### A target elastic constant C33 among crystals of space group P-3m1 that contain phosphorus

The question is which of 12 crystals of space group P-3m1 that contain phosphorus has an elastic constant C33 of 331.6 GPa, within 10.0 GPa. We calculate the elastic constant C33 with PET-OMat-S in UPET, one candidate at a time.

So before starting, here is the formation energy of each candidate, as found in earlier calculations.

```
candidate   formation energy (eV/atom)
B2PN                            1.1446
BaCd2P2                        -0.5944
NaLi2LaP2                      -0.9432
CaMg2P2                        -0.9725
Al2PN                          -0.2811
MnNiP2                         -0.4802
AlSb2P3                         0.0130
BaSrPt2P2                      -1.0668
BaSrPt2AsP                     -1.0122
Mg3P2                          -0.6480
VMnP2                          -0.6698
MnMoP2                         -0.5605
```

So for crystals of space group P-3m1 that contain phosphorus, the earlier results suggest a rule: when the formation energy is higher, the elastic constant C33 is mostly higher too. We use that to pick candidates.

The first candidate is MnMoP2, which gives 370.8 GPa.

Since that's too high, we look for a lower formation energy. For VMnP2 the formation energy is -0.6698 eV/atom, and the result is 331.7 GPa.

That meets the target of 331.6 GPa within the tolerance, so this crystal is the answer. The search took two runs.